A target volume per atom of 38.391 Å³, with a tolerance of 0.500 Å³, is set for RbI (rock salt). The required pressure is located by calculations with PBEsol in Quantum ESPRESSO. Only the settings 0, 1.5, 3 and 4.5 GPa are available for runs.

A first run is made at 0 GPa and gives 48.460 Å³. Because pressure lowers the volume per atom, and the value so far is too high, the search was moved to 1.5 GPa. A value of 43.691 Å³ was found.

A linear estimate from the last two runs places the target at about 3.2 GPa. The run is made at 3 GPa, the nearest available setting, and gives 40.752 Å³. The last two runs, joined by a straight line, point to about 4.2 GPa. The nearest setting that can be used is 4.5 GPa, where 38.634 Å³ is found. The target of 38.391 Å³ is thereby met within the tolerance. No further runs are needed.